The density of crystals of four elements and the search for a target value

Among 12 crystals of four elements, one with a density of 12.4 g/cm³, within 0.2 g/cm³, is sought. Candidates are calculated one at a time with r2SCAN in VASP. The known mean atomic masses of the candidates are listed below.

| candidate | structure | mean atomic mass (u) |
|---|---|---|
| Nb3AlAgMo3 | Pmm2 | 87.7 |
| ZrWSiGe | Pmm2 | 93.9 |
| Cs2Al2As2O7 | Imm2 | 44.7 |
| AlGaCu2Se4 | P222_1 | 67.5 |
| ScAs2S4I | P4/mmm | 56.2 |
| TaNb2Al2W3 | C2 | 121.5 |
| TiTaSn2O6 | Fm-3m | 56.2 |
| BaSrCo2O6 | P-6m2 | 43.9 |
| La3Al4BiO12 | Im-3m | 46.3 |
| BaSrTi2O6 | Pmm2 | 41.7 |
| ZrTiCN | R3m | 41.3 |
| VMnGaNi | F-43m | 58.6 |

Among crystals of four elements, a higher mean atomic mass mostly goes with a higher density, according to earlier results. The choice of candidate follows this. AlGaCu2Se4 comes first. Its density is 5.2 g/cm³. The result is too low. Next is TaNb2Al2W3, whose mean atomic mass is higher at 121.5 u, and it gives 12.4 g/cm³. This crystal meets the target within the tolerance, which ends the search.